Screening crystals of space group Cmc2_1 for a wanted minimum direct gap

Goal: find, among 8 crystals of space group Cmc2_1, a crystal whose minimum direct gap is 0.5 eV give or take 0.1 eV. Method: PBE, code: GPAW 26.7.0, one crystal per run. Earlier calculations give the mean nearest-neighbour distance for each candidate, as listed below.

| candidate | mean nearest-neighbour distance (Å) |
|---|---|
| CsAlH4 | 1.8915 |
| CaMgF4 | 2.0474 |
| K2S3 | 2.5393 |
| Na2S3 | 2.4386 |
| CdPb2As2 | 2.8528 |
| K3SbS4 | 2.6850 |
| MgTi2O5 | 1.9277 |
| Li2S3 | 2.2734 |

Earlier results tell us that for crystals of space group Cmc2_1, the minimum direct gap is mostly smaller when the mean nearest-neighbour distance is larger. That guides the choice here. The first candidate is K2S3. Its minimum direct gap comes out as 1.3 eV. The result is above the target. We move to a larger mean nearest-neighbour distance and pick K3SbS4 (2.6850 Å), which gives 2.1 eV. The result for K3SbS4 moved away from the target, against the rule of thumb, so the mean nearest-neighbour distance is not all that counts. We carry on with the search. To bring the value down we choose a larger mean nearest-neighbour distance: CdPb2As2 has 2.8528 Å and gives 0.5 eV. That is close enough to 0.5 eV, and this crystal is the one we were after.